# A screen of crystals of space group P6_3/mmc for a chosen longitudinal speed of sound

Using MACE with MACE-MPA-0, we calculate the longitudinal speed of sound of 13 crystals of space group P6_3/mmc one at a time, until one reaches 3.221 km/s within 0.200 km/s.

The table below lists the mean atomic mass of each candidate, which is already known.

| candidate | mean atomic mass (u) |
|---|---|
| Sn | 119 |
| Sb2CS | 72 |
| Zn4Ga2O7 | 39 |
| CuScO2 | 35 |
| ScZnTl | 105 |
| Nb2SiAs | 72 |
| Cr2AlB | 35 |
| Ti2InB | 55 |
| Hf2RuC | 118 |
| AlInO3 | 38 |
| MgWN2 | 59 |
| Ti2Al3C4 | 25 |
| InPb2N | 136 |

Among crystals of space group P6_3/mmc, a higher mean atomic mass has mostly gone with a lower longitudinal speed of sound in earlier results, and the search uses this as a guide.

We start with Zn4Ga2O7, which gives 6.095 km/s.

Above target, so we choose a higher mean atomic mass. ScZnTl (105 u) gives 3.970 km/s.

A straight line through the last two results puts the target at a mean atomic mass of about 128 u. Of the candidates left, InPb2N comes nearest with 136 u, and it gives 2.296 km/s.

A linear estimate based on the last two results gives a mean atomic mass of about 119 u. Of the remaining crystals, Sn is closest at 119 u, and its result is 3.296 km/s.

That matches the target of 3.221 km/s, and the search among crystals stops here.